Among 10 crystals that contain carbon, one with a mean nearest-neighbour distance of 2.021 Å, within 0.020 Å, was sought by calculating candidates in sequence with Quantum ESPRESSO and PBEsol.

Below, each candidate is listed with its mean atomic mass, which is already known.

<table>
<tr><th>candidate</th><th>structure</th><th>mean atomic mass (u)</th></tr>
<tr><td>LiAlC</td><td>half-Heusler</td><td>15</td></tr>
<tr><td>Ti2VC3</td><td>I4/mmm</td><td>30</td></tr>
<tr><td>Ta3W2C5</td><td>C2/m</td><td>97</td></tr>
<tr><td>ZnNi3C</td><td>Pm-3m</td><td>51</td></tr>
<tr><td>Zr4Al2CO</td><td>P-3m1</td><td>56</td></tr>
<tr><td>Ru2C3</td><td>P6_3/mmc</td><td>48</td></tr>
<tr><td>Au6Si2C</td><td>P-62m</td><td>139</td></tr>
<tr><td>HfNbAlC</td><td>P6_3mc</td><td>78</td></tr>
<tr><td>Ta2V2WC5</td><td>R-3m</td><td>71</td></tr>
<tr><td>Si4SnC5</td><td>P3m1</td><td>29</td></tr>
</table>

Among crystals that contain carbon, a higher mean atomic mass has mostly gone with a larger mean nearest-neighbour distance in earlier results. This guided the choice of candidates.

A first calculation for Ru2C3 gave 1.864 Å. With the result too low, a higher mean atomic mass was called for, and Ta2V2WC5 (71 u) came next, giving 2.139 Å. I estimated the required mean atomic mass at about 61 u with a straight line through the last two points. Zr4Al2CO, at 56 u, was the closest match left and gave 2.437 Å. Zr4Al2CO did not follow the expected trend, and its result lies further from the target. Factors other than the mean atomic mass evidently play a part. As the result was above the target, the next candidate needed a lower mean atomic mass. ZnNi3C, with 51 u, gave 2.014 Å. The calculation for ZnNi3C gave 2.014 Å, which meets the target of 2.021 Å.